Our candidates are 12 crystals that contain niobium. The goal is a Young's modulus of 413.1 GPa, within 20.0 GPa. Each calculation uses PBEsol in the unnamed plane-wave code and covers one crystal. First, the volume per atom of every candidate. Earlier calculations give these values:

```
candidate	structure	volume per atom (Å³)
TiNb3N4	Pmm2	10.2
NbAlWC	P6_3mc	13.7
NbN	NiAs type	10.4
LaNbS4	C2/c	22.6
BaNbSb2	I4/mmm	28.9
HfTa2NbC4	C2/m	11.2
Nb3Ni	Pm-3n	15.9
ZrNbN2	P4/mmm	11.1
Hf2NbC2N	P3m1	11.6
TiNb2Si2	P4/mbm	15.3
TiTa8NbMo2	P-1	17.1
RbKNb2O6	P4/mmm	12.9
```

Earlier results for crystals that contain niobium show that those with a larger volume per atom mostly have a lower Young's modulus. We use this to guide the choice.

The first candidate is NbAlWC. Its Young's modulus comes out as 325.4 GPa.

Too low. The next candidate should have a smaller volume per atom. We choose ZrNbN2, whose volume per atom is 11.1 Å³, and get 406.2 GPa.

That is close enough to 413.1 GPa. This crystal is the one we wanted.